I wanted to find the biaxial strain in the (001) plane at which GeSnSb4Te8 (Cm) had a strain normal to the plane of 1.86 %, to within 0.20 %, and ran PBEsol calculations in VASP 6.6.1 to find it. The calculations could only be run at -2.4, -1.2, +1.2 and +2.4 %.

At -1.2 %, the first result was 0.85 %. With the result too low, I used the fact that a crystal that is stretched in a plane usually gets thinner across it to pick the side of the next step. -2.4 % gave 1.85 %. With that run inside the tolerance, the search was complete after two runs.